**Maximum zone-centre phonon frequency without LO shift of HfRh3 (Cu3Au type) as a function of biaxial strain in the (001) plane**

For HfRh3 (Cu3Au type), the biaxial strain in the (001) plane is sought at which the maximum zone-centre phonon frequency without LO shift equals 216 cm⁻¹, within 1 cm⁻¹. Calculations with r2SCAN, carried out in the unnamed code, provide the answer. The available settings are restricted to -3.6, -2.4, -1.2 and 0 %, and no intermediate values can be computed.

The first run, at 0 %, gives 208 cm⁻¹.

A value that is too low at the extreme setting used first confines the search to one side. Accordingly, the next run is made at -2.4 % and gives 224 cm⁻¹.

Drawing a straight line through the two most recent results, one expects the target at roughly -1.2 %. At -1.2 %, the nearest setting to this, the value is 216 cm⁻¹.

It agrees with the target of 216 cm⁻¹ within the tolerance, which concludes the search.